We look for the biaxial strain in its plane that gives HfS2 (single layer) a minimum optical phonon frequency of 143 cm⁻¹, to within 1 cm⁻¹, using r2SCAN in VASP. The setup allows runs at -1.5, 0, +1.5 and +3 % and at no other settings.

Starting point −1.5 %. Result: 159 cm⁻¹.

At the extreme setting tried first, the value is too high, so only one direction is open. The next run takes 0 % and returns 155 cm⁻¹.

We continue in the same direction, to +1.5 %, since the last step falls short. Result: 149 cm⁻¹.

A straight line through the last two runs reaches the target at about +3.0 %. The nearest available setting is +3 %, and it gives 143 cm⁻¹.

The result falls within the tolerance, and the search ends.